For ScIn3O6 (R3), the aim is a band gap of 1.81 eV, within 0.01 eV, by adjusting the biaxial strain in the (0001) plane. Each run is calculated with PBEsol in Quantum ESPRESSO. The crystal structures had been relaxed beforehand with PBE. No settings other than -0.8, 0, +0.8 and +1.6 % were accessible to the calculations.

Starting at 0 %, the result is 1.96 eV.

With the value too high and only one run so far, a second run at +1.6 % is needed. It yields 1.81 eV.

This lies within the tolerance, and the search ends after two runs.